Adjusting biaxial strain in the (0001) plane to reach a set mean nearest-neighbour distance for Sr2CaO3 (P-3m1)

At which biaxial strain in the (0001) plane does the mean nearest-neighbour distance of Sr2CaO3 (P-3m1) reach 2.4833 Å, within 0.0030 Å? This is answered with revPBE+D3 calculations in SIESTA 5.4.2. Calculations can be carried out only at the following settings: -2.4, -1.2, 0, +1.2 and +2.4 %.

The first run, at −1.2 %, gives 2.4994 Å. Because stretching a crystal usually moves its atoms apart, a value that is too high indicates which side to search next. The choice is −2.4 %, giving 2.4853 Å. This meets the target of 2.4833 Å within the tolerance, and no further runs are needed after two runs.